We look for a band gap of 3.707 eV, to within 0.100 eV, among 10 crystals that contain hafnium, calculating the candidates one by one with PBEsol in ABINIT 10.8.3. The table below lists the known mean atomic mass of each candidate.

| candidate | structure | mean atomic mass (u) |
|---|---|---|
| HfTi2C3 | I4/mmm | 51.7 |
| ZrHfSn2O8 | C222 | 52.9 |
| HfTi2GeO8 | Pm | 39.6 |
| Hf3NiSi4 | Pm | 88.3 |
| Zr3HfSe8 | R-3m | 90.3 |
| MgHfSi | P6_3/mmc | 77.0 |
| K2MgHfO4 | C2/m | 43.1 |
| HfTiGe2O8 | I-4 | 41.6 |
| Sr2HfNbO6 | P4/mmm | 54.3 |
| ZrHfTi2O8 | Pm | 41.1 |

Previous results for crystals that contain hafnium point to a simple trend, in which those with a higher mean atomic mass mostly have a smaller band gap. The choice of candidates follows this trend.

1. For the first candidate, Hf3NiSi4, the calculation gives 0.000 eV.
2. Since this falls short, the next candidate should have a lower mean atomic mass. We take K2MgHfO4, with 43.1 u, and get 3.727 eV.

This crystal meets the target of 3.707 eV within the tolerance, which ends the search after two runs.